Our question concerns Si3N4 (P6_3/m): which share of Si replaced by Ge yields a mean nearest-neighbour distance of 1.780 Å within 0.005 Å? We proceed by running PBEsol calculations in Quantum ESPRESSO 7.5. Calculations are available only at 0, 16.7, 66.7, 83.3 and 100 %, so the answer has to be one of these settings.

We begin at 100 % and obtain 1.837 Å. Starting from the end of the range gave a value that was too high. That leaves settings on one side only. With 83.3 % the result is 1.807 Å. A straight line through the last two runs reaches the target at about 68 %. The nearest available setting is 66.7 %, which gives 1.778 Å. Since this is within the tolerance of the target value, the search is complete after three runs.